What share of Si replaced by Ge brings the volume per atom of Si3C2 (Cm) to 11.8 Å³, within 0.1 Å³? This was settled by calculations with PET-OMAD-S, using UPET 0.3.1. Only 0, 16.7, 66.7, 83.3 and 100 % are available as settings for these runs.

A first run was made at 66.7 % and gave 13.3 Å³. Too high a value was obtained, and one run does not show which way to go. A second run at 16.7 % gave 12.4 Å³. This moved toward the target but not far enough, and the next run was made further on, at 0 %. It gave 11.8 Å³. The tolerance is met by this value, so the search was concluded.